The question addressed here is what pressure gives KTaS3 (R3m) a mean nearest-neighbour distance of 2.4855 Å, to within 0.0020 Å. Each step is a calculation with PBEsol, carried out in Quantum ESPRESSO 7.5. The available settings are limited to 0, 2, 4, 6 and 8 GPa.

Run 1 is at 8 GPa and gives 2.4701 Å. The current value is too low, and pressure usually brings the atoms closer together. The search therefore continued with 6 GPa, which produced 2.4810 Å. The change was in the right sense but insufficient, so 4 GPa is tried, with a result of 2.4915 Å. The search closes with no setting found. 6 GPa gives the closest result, 2.4810 Å, and is one of the two neighbouring settings 4 GPa and 6 GPa whose results bracket 2.4855 Å. Joining those results with a straight line gives about 5.1 GPa for the target.